The target is an electronic permittivity of 6.886, within 0.100. The candidates are 9 crystals of space group P-43m. They are calculated one after the other with r2SCAN in the unnamed code.

For each candidate, the band gap is known from earlier calculations. The table shows these values.

| candidate | band gap (eV) |
|---|---|
| Zn3CdS4 | 2.30 |
| Li4Zn4As3P | 1.37 |
| Be4S3O | 2.97 |
| ZnBe3Se4 | 3.17 |
| Ag4Br3Cl | 1.56 |
| NbCu3Se4 | 1.54 |
| Zn4TeS3 | 1.72 |
| TaCu3S4 | 2.09 |
| Si3SnC4 | 2.05 |

For crystals of space group P-43m, band gap and electronic permittivity mostly move in opposite directions in earlier results. A larger band gap thus points to a lower electronic permittivity. This rule is limited to crystals of space group P-43m. We start with Zn4TeS3, which gives 6.083. The result is below the target, so we pick a crystal with a smaller band gap. This is Li4Zn4As3P, with 1.37 eV. It yields 9.802. By a linear estimate, the target corresponds to a band gap of about 1.64 eV. Among those left, Ag4Br3Cl (1.56 eV) is closest. The calculation gives 3.874. Drawing a straight line through the last two points gives a band gap near 1.46 eV. NbCu3Se4, at 1.54 eV, is the nearest remaining choice. It yields 6.950. This crystal is the one we were looking for. The search ends after four runs.